Our aim is an in-plane stress of 1.2 GPa for Ti2CuS4 (spinel), within 0.3 GPa, by choosing the biaxial strain in the (001) plane. We find the right setting through r2SCAN calculations done with VASP. For this question, results are available only for -2, -1, +1 and +2 %.

A first run at −1 % gives a value of −1.5 GPa.
We know that more stretching needs more tensile stress. With the current value too low, this points to +2 % as the next setting, and the run there gives 2.7 GPa.
Fitting a straight line to the last two points, we expect the target at roughly +0.9 %. The closest available choice, +1 %, yields 1.4 GPa.
With this, the target of 1.2 GPa is met within the tolerance, and we stop.